Finding the strain along [11-20] under uniaxial stress that gives ZrN (NiAs type) its desired transverse strain

The aim here is to find the strain along [11-20] under uniaxial stress at which ZrN (NiAs type) attains a transverse strain of 0.33 %, to within 0.03 %. The answer comes from calculations with LDA, run in VASP. Calculations are available only at the following settings: -1.5, -0.75, +0.75 and +1.5 %.

Starting at -0.75 % gives a value of 0.17 %. It is well established that a crystal that is stretched in one direction usually shrinks across it. As the current result was too low, the setting -1.5 % was the sensible next choice, and it returned 0.34 %. This meets the target within the tolerance, and two runs were needed in all.